Which of the crystals of space group I-4m2 meets the band gap requirement

The goal is a band gap of 5.432 eV, within 0.300 eV, and the candidates are 12 crystals of space group I-4m2. Calculations with HSEsol in VASP 6.6.1 are done for one candidate at a time. Before these calculations, the structures were relaxed with PBEsol. The following table gives the mean atomic mass of every candidate. These values are known beforehand.

| candidate | mean atomic mass (u) |
|---|---|
| YSc2InN4 | 43.71 |
| ZrHfSi2O8 | 37.82 |
| GeSb2Te4 | 118.08 |
| HfTiO4 | 48.39 |
| ScTaSiGeO8 | 37.88 |
| In3As2N | 84.72 |
| Zn5TeS4 | 58.27 |
| Hf2SiSnO8 | 52.65 |
| Al3BiAs2 | 73.30 |
| PbSb2Te4 | 137.30 |
| Hf2SiGeO8 | 48.81 |
| Hf2SiPbO8 | 60.02 |

Since earlier results for crystals of space group I-4m2 mostly pair a higher mean atomic mass with a smaller band gap, the mean atomic mass of each candidate serves as a guide to its band gap.

The search begins with GeSb2Te4. Its band gap is 0.000 eV. That is too low. A candidate with a lower mean atomic mass is needed, so Hf2SiGeO8 (48.81 u) comes next and gives 6.721 eV. A linear estimate puts the target at a mean atomic mass of about 62.10 u. Of the remaining crystals, Hf2SiPbO8 comes closest with 60.02 u, and its calculation gives 3.669 eV. From the last two results, a straight line reaches the target at a mean atomic mass of roughly 53.54 u. The remaining candidate closest to this is Hf2SiSnO8, at 52.65 u, and it gives 5.224 eV. This is the crystal the search was looking for.